This section searches 12 crystals of space group P4mm that contain aluminium for a crystal with a density of 3.5 g/cm³, to within 0.3 g/cm³. Each candidate in turn is calculated in VASP with PBEsol. As a guide, the known mean atomic mass of each candidate is collected in the table that follows.

```
candidate      mean atomic mass (u)
AlGaAu                           98
KNaAl2Ge2                        44
AlGaFePd                         65
LiZnAl                           33
AlNiCuMo                         61
La2Al6AgAu                       74
TiAlPtW                         113
Ti5Al10Mo                        38
Ti5Al10Ru                        38
Mn2AlInCd2Cu2                    75
AlAg2Ir2As                      117
MnAl2Mo3                         66
```

For crystals of space group P4mm that contain aluminium, earlier results link a higher mean atomic mass to a higher density in most cases. The choice of the next candidate follows this rule.

The first candidate is MnAl2Mo3, whose density comes out at 7.7 g/cm³. Above the target as it is, this result calls for a crystal with a lower mean atomic mass. The choice falls on LiZnAl, with 33 u, which gives 3.3 g/cm³. Since this falls within the tolerance, the search is complete and this crystal is the answer.